### Thickness of a film with (110) faces required for a given work function of MnRhSb (half-Heusler)

At what thickness of a film with (110) faces does MnRhSb (half-Heusler) have a work function of 4.384 eV, within 0.008 eV? Calculations with r2SCAN in the unnamed code answer this. Of all possible settings, only 4.2, 6.4, 8.5 and 10.6 Å are covered by calculations.

Starting at 10.6 Å yields 4.411 eV. Too high a value at the very first setting, which lies at one end of the range, leaves settings on one side only. Of these, 8.5 Å is tried next and gives 4.407 eV.

A further step in the same direction, to 4.2 Å, returns 4.258 eV. The runs at 4.2 Å and 8.5 Å enclose the target. The next one, at 6.4 Å, returns 4.388 eV. Here the result is close enough to 4.384 eV to fall within the tolerance, which ends the search.